This search looked for the thickness of a film with (11-20) faces that brought the density of states near the Fermi level of MoC (WC type) to 0.568 states/eV per atom, within 0.006 states/eV per atom, using PBEsol calculations in GPAW 26.7.0. The calculations could be set up only at the following settings: 5.8, 7.2, 8.7 and 10.1 Å.

The first run, at 8.7 Å, gave 0.458 states/eV per atom. The result lay below the target, and a second point was needed to find the direction. At 10.1 Å the value was 0.442 states/eV per atom. The last step went the wrong way, so the next run was at 7.2 Å, on the other side. It gave 0.459 states/eV per atom. This moved toward the target without reaching it, so the search continued in the same direction to 5.8 Å, which gave 0.567 states/eV per atom. Since this lay within the tolerance, the search was complete.